The mean nearest-neighbour distance of 11 crystals of space group Pmm2 is computed candidate by candidate at the GFN1-xTB level in tblite 0.8.0 until a value of 1.52 Å within 0.02 Å is obtained. The mean atomic mass of each candidate, known beforehand, is listed below.

<table>
<tr><th>candidate</th><th>mean atomic mass (u)</th></tr>
<tr><td>Al4As3N</td><td>43</td></tr>
<tr><td>In4AsP3</td><td>78</td></tr>
<tr><td>B8AsPN6</td><td>17</td></tr>
<tr><td>Al4AsP3</td><td>34</td></tr>
<tr><td>Si6SnC5</td><td>29</td></tr>
<tr><td>Al7GaAs4P4</td><td>43</td></tr>
<tr><td>In4SbAsP2</td><td>90</td></tr>
<tr><td>SiSn</td><td>73</td></tr>
<tr><td>Ga4AsP3</td><td>56</td></tr>
<tr><td>In3BAs2P2</td><td>71</td></tr>
<tr><td>SiGe</td><td>50</td></tr>
</table>

Earlier results for crystals of space group Pmm2 show that a higher mean atomic mass mostly goes with a larger mean nearest-neighbour distance, and this trend is used to guide the choice of candidates.

Calculation of the first candidate, In4SbAsP2, gives 2.62 Å. As the result is too high, B8AsPN6 is calculated next, its mean atomic mass of 17 u being lower. It yields 1.53 Å. A value of 1.53 Å is obtained for B8AsPN6, which meets the target of 1.52 Å, and the search is concluded after two runs.